Which of 17 crystals that contain lutetium has a maximum zone-centre phonon frequency without LO shift of 627.68 cm⁻¹, within 20.00 cm⁻¹? The maximum zone-centre phonon frequency without LO shift is calculated with MACE-MPA-0+D3(BJ) in MACE, one candidate at a time.

The table gives the known mean atomic mass for every candidate.

| candidate | mean atomic mass (u) |
|---|---|
| LuGaIn2O6 (R3) | 57 |
| LuYAl2O6 (P-3m1) | 41 |
| LuNiBi (half-Heusler) | 148 |
| Lu2AlGaIn2N6 (Pm) | 63 |
| Lu2GaInSe6 (P-6m2) | 101 |
| LuScTa2O8 (P2) | 59 |
| LuAl2CNO (R-3m) | 45 |
| LuTaSi2O8 (I-4) | 45 |
| Ba3Lu2O6 (I4/mmm) | 78 |
| LaLuO3 (P2_1/m) | 72 |
| LaLuO3 (P-3m1) | 72 |
| La5LuO9 (P3m1) | 68 |
| LuAgSeO (I4_1md) | 94 |
| LuYO3 (P2_1/m) | 62 |
| LaLuY2O6 (Pm) | 59 |
| LuScO3 (C2/m) | 54 |
| Lu3NbO7 (Cmcm) | 66 |

Previous results for crystals that contain lutetium relate the two properties. Those with a higher mean atomic mass mostly have a lower maximum zone-centre phonon frequency without LO shift, and this directs the choice.

LuNiBi is calculated first and gives a maximum zone-centre phonon frequency without LO shift of 167.73 cm⁻¹. Since the value is too low, the search moves to a lower mean atomic mass. LuAgSeO, with 94 u, gives 494.85 cm⁻¹. To raise the value, a candidate with a lower mean atomic mass is taken: Ba3Lu2O6, at 78 u. The result is 548.46 cm⁻¹. The last two results, taken on a straight line, point to a mean atomic mass near 54 u. The next candidate is therefore LuScO3, at 54 u, which gives 640.71 cm⁻¹. This crystal is the one sought, and the search ends.